# Setting the strain normal to the plane of ScAl4InN6 (Cm) by varying the biaxial strain in the (010) plane

We search for the biaxial strain in the (010) plane at which the strain normal to the plane of ScAl4InN6 (Cm) equals −0.5 % within 0.1 %, using PBEsol in VASP 6.6.1. Runs can only be done at -1.5, -0.75, +0.75 and +1.5 %. Nothing in between is available.

The search begins at −1.5 %, with a result of 1.3 %. The value so far is too high. Since a crystal that is stretched in a plane usually gets thinner across it, the next run moves to −0.75 %, which gives 0.6 %. Joining the last two results by a straight line gives about +0.43 % for the target. At +0.75 %, the nearest setting, the result is −0.6 %. This meets the tolerance, which ends the search after three runs.